The energy above the undeformed crystal of ZnS (zinc blende) as a function of uniaxial strain along z

I sought the uniaxial strain along z at which the energy above the undeformed crystal of ZnS (zinc blende) comes to 1.7 meV/atom with a tolerance of 0.3 meV/atom, running r2SCAN calculations in the unnamed plane-wave code at several settings. The available data are limited to the settings +0.5, +1, +1.5, +2, +2.5 and +3 %.

A first calculation at +0.5 % yields 0.2 meV/atom. The value so far is too low. Since the energy rises as the crystal is deformed further, I move to +2 %, which gives 2.6 meV/atom. The results at +0.5 % and +2 % fall on either side of the target. A run at +1.5 %, between them, gives 1.5 meV/atom. This meets the target of 1.7 meV/atom within the tolerance, which concludes the search.